I used PBEsol in GPAW to find which of 17 single layers reaches an ionisation energy of 5.9 eV. The tolerance was 0.1 eV, and each run covered one candidate. Each candidate's band gap is known from earlier calculations, as follows:

| candidate | band gap (eV) |
|---|---|
| ZnSnI4Br2 | 1.199 |
| CrSnTe3 | 0.155 |
| GeAs | 1.450 |
| Pt4SnSe10 | 0.971 |
| ZnSeO4 | 1.748 |
| Al4Ga2Se5S | 2.081 |
| LiBiCl4 | 2.795 |
| As4SeS5 | 1.815 |
| SiGe10P12C | 1.208 |
| Zr2Hf2Se5S3 | 0.500 |
| ZnTeO4 | 2.065 |
| Bi3Sb3Te2Se3S4 | 0.685 |
| SnPHO3 | 4.056 |
| Hf3TeSeS4 | 0.613 |
| HgBr2 | 2.201 |
| Ge2Bi2S5 | 0.598 |
| B2PN | 1.703 |

The choice was guided by earlier results for single layers. In those, a larger band gap mostly came with a higher ionisation energy. The search began with As4SeS5. That gives 5.6 eV. Too low, so I picked Al4Ga2Se5S, whose band gap is larger at 2.081 eV. Its result is 6.0 eV. So Al4Ga2Se5S fits, with a result of 6.0 eV. I needed two runs to get there.